Locating a chosen effective electron mass among crystals that contain selenium

Calculations with PBEsol, carried out in VASP 6.6.1 for one candidate after another, are used to find which of 9 crystals that contain selenium has an effective electron mass of 0.52 mₑ within 0.02 mₑ.

Earlier calculations give the minimum direct gap of each candidate, as listed in the following table.

```
candidate   structure  minimum direct gap (eV)
MgGe2SeS2      I4/mmm                     0.42
SrAg2Se2        P-3m1                     0.41
KYSe2            R-3m                     2.60
Mg4Hg2SeS5       P3m1                     0.38
Sr3GeSe          P3m1                     0.52
LaCuSeO        P4/nmm                     1.44
BePbSeS          P3m1                     0.67
Cd5Se4S         I-4m2                     0.55
Mg4CdSe3S2      I-4m2                     1.98
```

In the search that follows, one guide is the trend seen earlier for crystals that contain selenium: where the minimum direct gap is larger, the effective electron mass is mostly larger as well. The search starts with Mg4CdSe3S2. Its effective electron mass is 0.19 mₑ. Below the target as it is, this result calls for a crystal with a larger minimum direct gap. The choice falls on KYSe2, with 2.60 eV, which gives 0.51 mₑ. Here the target of 0.52 mₑ is met, and the crystal in question has been found after two runs.